Using HSE06@PBE in GPAW, we search for the number of layers at which the band gap of SnSe2 (CdI2 type) equals 1.108 eV within 0.010 eV. The atomic positions and cell shapes were relaxed with PBE+D3(BJ) first. In this exercise, calculations are limited to 1, 2, 3 and 5 layers.

The calculation at 3 layers comes out at 1.242 eV.

The value lies above the target, and one run alone does not show the direction. So we also calculate at 5 layers and get 1.109 eV. That is close enough to the target of 1.108 eV, and we stop after two runs.